A maximum atomic spin moment of 0.321 μB, within 0.020 μB, was sought for VWTe2S2 (single layer) by varying the biaxial strain in its plane. All runs were performed with PBE in GPAW. Calculations can be performed only at the following settings: -1.5, 0, +1.5 and +3 %.

At +3 %, the first calculation yielded 0.000 μB. Since the first run, at the outermost setting, gave too low a value, only one direction was left open. Accordingly, 0 % was examined next, and 0.310 μB was obtained. The target of 0.321 μB was thus met within the tolerance, and no further runs were made.